Selecting from crystals that contain silicon by effective electron mass

Among 11 crystals that contain silicon, a crystal with an effective electron mass of 0.355 mₑ, within 0.020 mₑ, is sought. Candidates are calculated one after another with r2SCAN, using VASP. Prior to these calculations, the structures had been relaxed with PBEsol.

The following table gives, for each candidate, the band gap taken from earlier calculations.

```
candidate   structure  band gap (eV)
Si4PbC5           I-4          2.276
ZrSi3O8         P-4m2          5.236
Si3GeO8          Cmmm          4.694
Si22GeSn           P1          0.673
HfSi3C4          P3m1          1.216
Si3Ge3SnC          Cm          0.384
YAlSi2O7           C2          5.633
ZrSi2GeO8        Cmm2          3.118
Tl2HgSiTe4      I-42m          0.456
TiSiO4         P6_3mc          4.585
HfSi4GeN8         I-4          2.934
```

Among crystals that contain silicon, earlier results indicate that a larger band gap mostly goes with a larger effective electron mass. The search uses this as a guide.

Beginning with Si3GeO8, the calculation yields an effective electron mass of 0.439 mₑ. As the value is too high, a candidate with a smaller band gap is selected, namely ZrSi2GeO8, with 3.118 eV. Its result is 0.541 mₑ. The value for ZrSi2GeO8 lies further from the target than before, although the rule of thumb suggested otherwise. Factors other than the band gap therefore play a role. The search is continued. Because the result lies above the target, the choice falls on a crystal with a smaller band gap, namely HfSi4GeN8 (2.934 eV). The calculated value is 0.490 mₑ. The result lies above the target. Moving to a smaller band gap, the next candidate is Si4PbC5 (2.276 eV), which gives 0.342 mₑ. This satisfies the tolerance, so the crystal is the one sought. The search required four runs in total.